At which biaxial strain in the (10-10) plane does the volume per atom of ZnO (wurtzite) reach 11.554 Å³, within 0.010 Å³? We answer this with Tersoff calculations in LAMMPS. Runs can be performed at -3, -2, -1 and 0 %, but not at any intermediate setting.

Starting at 0 %, we obtain 11.792 Å³. The value we have is too high, and stretching a crystal usually gives it more volume. This places the next run at -1 %, which returns 11.696 Å³. The trend is right but the step was too short, so we run at -2 % and get 11.619 Å³. Fitting a straight line to the last two runs gives about -2.8 %. Running at -3 %, the nearest setting, yields 11.550 Å³. This matches the target of 11.554 Å³ within the tolerance, so the search ends.

All the runs described above appear in the following table, in the order in which they were made.

```
strain (%)  volume per atom (Å³)
0                         11.792
-1                        11.696
-2                        11.619
-3                        11.550
```